**Matching a wanted formation energy within crystals of space group P2**

There are 9 crystals of space group P2 to choose from. We want a formation energy of −1.583 eV/atom, with a tolerance of 0.100 eV/atom. VASP computes one candidate at a time with PBEsol.

The mean nearest-neighbour distances below are taken from earlier calculations, one per candidate.

```
candidate   mean nearest-neighbour distance (Å)
K3Na3Sb2O8                                2.173
ZnCd5SeS5                                 2.455
NdYTa2O8                                  1.987
Hf2TiNbO8                                 1.993
MgZnTe2O8                                 1.929
TaAl2PO8                                  1.777
ZnCuW2O8                                  1.880
ZrHfMoSi6                                 2.577
SiGe3O8                                   1.826
```

The choice rests on earlier results for crystals of space group P2. There, a larger mean nearest-neighbour distance mostly comes with a higher formation energy. The search begins with Hf2TiNbO8. It gives −3.235 eV/atom. Too low. The next candidate needs a larger mean nearest-neighbour distance. We take ZnCd5SeS5, at 2.455 Å. The result is −0.632 eV/atom. This is too high. So a crystal with a smaller mean nearest-neighbour distance comes next. That is K3Na3Sb2O8, with a mean nearest-neighbour distance of 2.173 Å. It gives −1.644 eV/atom. This matches the target of −1.583 eV/atom. The crystal sought is found after three runs.